**Volume per atom of CaZn2Sb2 (P-3m1) as a function of biaxial strain in the (0001) plane**

We sought the biaxial strain in the (0001) plane at which the volume per atom of CaZn2Sb2 (P-3m1) reaches 24.95 Å³ within 0.02 Å³, using optB86b-vdW calculations in VASP. Calculations are available only at the following settings: -1.5, -1, -0.5 and 0 %.

At 0 %, the calculation gives 25.43 Å³.

It is known that stretching a crystal usually gives it more volume. As the value so far was too high, the search moved to −0.5 %, where the result was 25.27 Å³.

The straight line through the last two points meets the target at roughly −1.50 %. We therefore ran −1.5 %, the nearest available setting, and obtained 24.95 Å³.

The tolerance is thus satisfied, and the search terminates after three runs.